**Searching among crystals that contain nitrogen for a given effective hole mass**

Which of 15 crystals that contain nitrogen reaches an effective hole mass of 0.162 mₑ, within 0.040 mₑ? To answer this, the effective hole mass is calculated with PBE in SIESTA, one candidate after another.

For each of the candidates, the band gap is known from previous calculations, as summarised in the table that follows.

| candidate | structure | band gap (eV) |
|---|---|---|
| Lu2ScInN4 | I-4m2 | 0.7 |
| YSc2InN4 | Cccm | 0.7 |
| YScAlN3 | P3m1 | 0.4 |
| Sc4InB2N7 | Cm | 0.9 |
| TaNbAl2N4O2 | P1 | 2.8 |
| YGa2N3 | P3m1 | 1.2 |
| GaInN2 | Pmc2_1 | 0.4 |
| YSc2In2N5 | Immm | 1.0 |
| YSc5InN7 | Cm | 0.5 |
| ScBN2 | Pna2_1 | 1.8 |
| AlGa2B3N6 | P3m1 | 2.8 |
| Sc3AlGaN5 | R3m | 0.7 |
| ScAl2Ga2N5 | P1 | 1.9 |
| Sc3AlInN5 | R3m | 0.9 |
| Sc5GaN6 | P-6m2 | 1.0 |

Earlier results for crystals that contain nitrogen show that those with a larger band gap mostly have a larger effective hole mass, and this trend guides the choice of candidates.

The first candidate is Sc4InB2N7, and its effective hole mass is calculated to be 0.623 mₑ. The result is too high, so a candidate with a smaller band gap is needed, and GaInN2, at 0.4 eV, gives 0.157 mₑ. It follows that this is the crystal being looked for, found after two runs.